A search through crystals that contain palladium for a wanted value of shear modulus

Which of 11 crystals that contain palladium has a shear modulus of 54 GPa, within 2 GPa? The shear modulus is calculated with MACE-MPA-0 in MACE, one candidate at a time. Before the search, we gather the volume per atom of each candidate from earlier calculations into a table.

\begin{tabular}{lrr}
\hline
candidate & structure & volume per atom (Å³) \\
\hline
AuPd3SnBi & P3m1 & 18.9 \\
CoPdSiGe & P2\_1 & 13.5 \\
Fe2Ni4PdPt & Pmm2 & 12.5 \\
Fe2PdPt & Pmmm & 14.1 \\
ZrPdSi & P-62m & 16.6 \\
Fe3CoNi4Pd4 & Pmm2 & 12.9 \\
Co4Pd & C2/m & 12.0 \\
Co6PdPtSi8 & R3 & 11.6 \\
MnCo5Pd2 & I4/mmm & 12.5 \\
NiPd & P4mm & 13.3 \\
ScPd & CsCl type & 18.2 \\
\hline
\end{tabular}

For crystals that contain palladium, earlier results suggest that the shear modulus tends to be lower when the volume per atom is larger. We let this guide the search.

1. The first candidate is AuPd3SnBi, and its shear modulus comes out as 10 GPa.
2. The value falls short, which points to a crystal with a smaller volume per atom. For Fe2PdPt (volume per atom 14.1 Å³) the calculation yields 81 GPa.
3. From a straight line through the last two results we estimate a volume per atom of 15.9 Å³. The nearest candidate left is ZrPdSi, with 16.6 Å³, giving 78 GPa.
4. Since the value is too high, we look for a larger volume per atom. ScPd, at 18.2 Å³, gives 33 GPa.

After four runs, the search ends without finding the crystal. The rule we followed and the values already computed point to a volume per atom somewhere between 16.6 Å³ and 18.2 Å³. None of the remaining candidates lies in that window. Of all the results, that of ScPd came closest, at 33 GPa.